Searching crystals that contain zinc for a given formation energy

Which of 15 crystals that contain zinc has a formation energy of -2.240 eV/atom, within 0.080 eV/atom? To answer this, the candidates are calculated one at a time with PBE in the unnamed plane-wave code.

For each candidate, the volume per atom is already known from earlier calculations. The following table gives these values.

| candidate | volume per atom (Å³) |
|---|---|
| Zn2Ni2SbAs (P4mm) | 15.4 |
| ZnCd2Sb2P4 (P-42m) | 26.0 |
| Zn2Cd4TeS5 (P3m1) | 25.6 |
| Mg2ZnO3 (Immm) | 9.8 |
| TiVZn6 (P4/mmm) | 14.5 |
| MgZnSe2 (P3m1) | 25.3 |
| ZnSn2Te2Se (P3m1) | 30.7 |
| Zn2SiGeN4 (Pc) | 11.1 |
| Mg2ZnCuO4 (R3m) | 9.8 |
| Mg3ZnSe3S (R3m) | 25.1 |
| Zn2Ga2CdO6 (R3m) | 12.2 |
| MgZn2WO6 (I4/m) | 11.2 |
| MnZn5O6 (Cm) | 12.5 |
| ZnBe3O4 (Amm2) | 8.6 |
| ZnFeC2O6 (R-3) | 9.9 |

Among crystals that contain zinc, the volume per atom and the formation energy mostly rise together. So a larger volume per atom points to a higher formation energy. This guides the next choice.

The search starts with Zn2Ni2SbAs. It gives -0.098 eV/atom. This is too high. So the next candidate should have a smaller volume per atom. It is ZnBe3O4, with a volume per atom of 8.6 Å³. It gives -2.286 eV/atom. So this crystal meets the target of -2.240 eV/atom. The search stops.